To find a crystal with an effective hole mass of 0.41 mₑ, within 0.02 mₑ, among 12 crystals that contain tellurium, the candidates are calculated successively with WC in FLEUR MaX-R8.1. Prior to these calculations, all structures were relaxed with PBEsol. The table below lists the band gap of each candidate, taken from earlier calculations.

\begin{tabular}{lrr}
\hline
candidate & structure & band gap (eV) \\
\hline
ZnCdTeSe & Pmm2 & 0.49 \\
Sr4TeS3 & Pm-3m & 2.03 \\
BaAgTeF & P4/nmm & 1.56 \\
SrPb3Te4 & Pm-3m & 0.79 \\
BaTe & rock salt & 1.46 \\
Sr2PdTeO6 & I4/m & 0.94 \\
RbInTe2 & I4/mcm & 1.01 \\
NbAu3Te3Se & R3m & 0.80 \\
MgCd2HgTe4 & I-4 & 0.65 \\
Ba2TeS & P4/mmm & 1.59 \\
Sr3PbTe4 & Pm-3m & 1.31 \\
MgTe2 & Pa-3 & 0.99 \\
\hline
\end{tabular}

The choice is guided by a trend in earlier results for crystals that contain tellurium: those with a larger band gap mostly show a larger effective hole mass.

The first candidate is SrPb3Te4, for which the effective hole mass comes out as 0.12 mₑ.

This result is too low, so a crystal with a larger band gap is taken next: Sr3PbTe4, with a band gap of 1.31 eV. It gives 0.38 mₑ.

On a linear estimate, the target should be met at a band gap near 1.37 eV. BaTe, with a band gap of 1.46 eV, is the nearest of the remaining crystals and gives 0.37 mₑ.

The result for BaTe has moved away from the target, contrary to the rule of thumb, which indicates that the band gap is not the only factor involved. The search nonetheless continues. Being too low, this value points to a crystal with a larger band gap. Ba2TeS, with 1.59 eV, is calculated next and gives 0.38 mₑ.

A straight line through the last two results places the target at a band gap of about 1.98 eV. Of the remaining candidates, Sr4TeS3 comes closest, with 2.03 eV, and gives 0.41 mₑ.

This crystal is therefore the one sought, and the search ends.